**Finding the biaxial strain in the (11-20) plane that gives AlInCdO4 (R3m) a chosen band gap**

We ask at which biaxial strain in the (11-20) plane the band gap of AlInCdO4 (R3m) reaches 1.09 eV within 0.01 eV, and answer this with PBEsol calculations in VASP. We compute this quantity only at -1.6, -0.8, 0, +0.8 and +1.6 %.

A first calculation at +0.8 % gives 0.94 eV. The value falls short of the target. Since one run does not reveal the direction, we calculate a second point at 0 % and obtain 1.00 eV. This moves toward the target without reaching it. A further step to -0.8 % gives 1.04 eV. From a linear estimate, the target lies at about -1.80 %. The nearest setting we can use is -1.6 %, and it yields 1.09 eV. With this value inside the tolerance around the target of 1.09 eV, the search concludes.